Finding the strain along [100] under uniaxial stress that gives HfTa2NbC4 (Cmmm) a chosen uniaxial stress

The task: find the strain along [100] under uniaxial stress at which the uniaxial stress of HfTa2NbC4 (Cmmm) comes to 11.57 GPa, within 1.00 GPa. The runs use PET-OMat-S in UPET 0.3.1. Each run must use one of the listed settings. These are -3, -1.5, +1.5 and +3 %.

Run one is at -3 %. It yields -12.95 GPa. We know that more stretching needs more tensile stress. The current value is too low. This points to -1.5 % as the next setting. The result is -6.15 GPa.

Draw a straight line through the last two results. It hits the target at about +2.4 %. We run the nearest setting, +3 %, and get 11.96 GPa. Close enough. The target of 11.57 GPa is reached, and the search ends after three runs.